Runs with mBJ in VASP are made on 10 crystals that contain silver, one candidate at a time, to find one with a band gap of 1.30 eV to within 0.07 eV. The geometries used here come from an earlier relaxation with PBE. Each candidate's mean atomic mass is already on hand and is given in the table below.

```
candidate       structure  mean atomic mass (u)
ZnAg2O2            P2_1/c                    63
AgPS3                C2/m                    47
Ag3BO3               R-3c                    55
Ag3AsSe3              R3c                    91
LiAgF2              I-42d                    38
Ag3BS3               R-3c                    62
Na6CuAgO4             R-3                    31
Na3Ta2AgSb2O12         R3                    49
Ag3SI                 R32                    97
Ag3BSe3              R-3c                    82
```

Earlier results for crystals that contain silver show that those with a higher mean atomic mass mostly have a smaller band gap, which guides the choice here.

A first run on Ag3BO3 returns a band gap of 1.73 eV. As the result is above the target, the next candidate should have a higher mean atomic mass. ZnAg2O2, at 63 u, comes out at 0.55 eV. The last two results, joined by a straight line, point to a mean atomic mass of about 58 u. Running Ag3BS3 (62 u), the nearest remaining, gives 1.29 eV. This crystal is the one sought, and the search ends.